# A screen of films that contain aluminium for a given band gap

Target: a band gap of 0.6 eV ± 0.1 eV, sought among 10 films that contain aluminium. Each candidate is a separate PBE calculation in VASP. Previous calculations supply the mean nearest-neighbour distance of each candidate, shown in the table that follows.

| candidate | crystal structure | film | mean nearest-neighbour distance (Å) |
|---|---|---|---|
| AlGa2AsP2(11-20) | P3m1 | 7.9 Å | 2.374 |
| AlPt(110) | P4/mmm | 13.7 Å | 2.634 |
| NbAlRu2(110) | P4/mmm | 6.6 Å | 2.611 |
| AlInO3(11-20) | R3c | 10.4 Å | 1.924 |
| AlInSbAs(11-20) | R3m | 7.9 Å | 2.673 |
| GaAl3N4(010) | Cm | 4.7 Å | 1.841 |
| Al3In2As3P2(11-20) | R3m | 6.2 Å | 2.451 |
| Al2PN(11-20) | R3m | 3.4 Å | 1.934 |
| Al4CuPt(100) | I422 | 9.2 Å | 2.517 |
| AlCo(001) | P2_13 | 4.6 Å | 2.362 |

The choice was guided by earlier results for films that contain aluminium: where the mean nearest-neighbour distance is larger, the band gap is mostly smaller.

1. Starting with AlPt(110), the calculated band gap is 0.0 eV.
2. As the result falls short of the target, the next candidate has a smaller mean nearest-neighbour distance. Al3In2As3P2(11-20) (2.451 Å) yields 0.6 eV.

This crystal is therefore the one sought, and the search ends here.